Solving for biaxial strain in the (010) plane at a prescribed minimum direct gap of LaAuO2 (Pnnm)

Task: find the biaxial strain in the (010) plane at which LaAuO2 (Pnnm) has a minimum direct gap of 3.415 eV (tolerance 0.005 eV). Method: HSE06, in VASP 6.6.1. Restriction: the setting is limited to 0, +0.5, +1 and +1.5 %.

Starting at 0 %: 3.379 eV. The starting setting was at one end of the range, and it fell short. Hence only settings on the opposite side are left, and +0.5 % is tried next, giving 3.417 eV. The result lies within the tolerance around the target 3.415 eV. The search stops after two runs. For exactly 3.415 eV, interpolation between runs points to about +0.474 %.